This section follows a search for the biaxial strain in its plane at which the electron affinity of Ge2SeS (single layer) equals 3.411 eV within 0.010 eV, using r2SCAN in GPAW. Before these calculations, the structures were relaxed with a different method, PBEsol. We cannot choose the setting freely, because runs are possible only at -1.2, 0, +1.2 and +2.4 %.

Our first run is at 0 %. It gives 3.196 eV. This value lies below the target. One run alone does not tell us in which direction to go, so we try +1.2 % next and obtain 3.301 eV. From a straight line through the two latest points, the target should lie near +2.5 %. The closest setting available, +2.4 %, yields 3.410 eV. With this value inside the tolerance, the search is complete after three runs.